At which strain along [001] under uniaxial stress does the uniaxial stress of NbP (I4_1md) come to 2.0 GPa, within 0.4 GPa? This is answered with calculations using LDA in VASP. At settings other than -2, -1, +1 and +2 %, no runs could be done.

The first run, at -1 %, gives -2.3 GPa. Up to this point the value was too low. It is known that more stretching needs more tensile stress, so the search moved to +1 % and obtained 2.0 GPa. This is within the tolerance, so the search ended after two runs.